Which of 9 crystals of space group I-4 has an effective hole mass of 0.268 mₑ, within 0.020 mₑ? We answer this by calculating the effective hole mass with GLLB-SC in GPAW, one candidate after the other. We did not relax the structures with the same method: that step was done with PBE. The following table gives the minimum direct gap for each candidate, as obtained in earlier calculations.

```
candidate   minimum direct gap (eV)
MgZnCd2Se4                     2.28
SiC5N8                         2.06
MgZnCd2Te4                     2.03
GaPSe4                         3.13
Ga2CdTe4                       1.76
Ga2CdSe4                       2.38
Si9Pb                          1.42
Li2ZnSnSe4                     2.76
Si9Sn                          1.65
```

To choose the next candidate, the workflow relies on earlier results for crystals of space group I-4: in these, a larger minimum direct gap mostly comes with a larger effective hole mass. The search begins with GaPSe4, whose effective hole mass is 0.810 mₑ. The result is above the target. We move to a crystal with a smaller minimum direct gap, Li2ZnSnSe4 at 2.76 eV, and obtain 0.507 mₑ. From a straight line through the last two points, the target should lie near a minimum direct gap of 2.47 eV. Among the remaining candidates, Ga2CdSe4 (2.38 eV) is closest, and it yields 0.391 mₑ. Fitting a straight line to the last two results places the target at a minimum direct gap of about 1.98 eV. MgZnCd2Te4, at 2.03 eV, is the closest of those left, and its result is 0.278 mₑ. Its result is within the tolerance, so the search stops here with this crystal as the answer.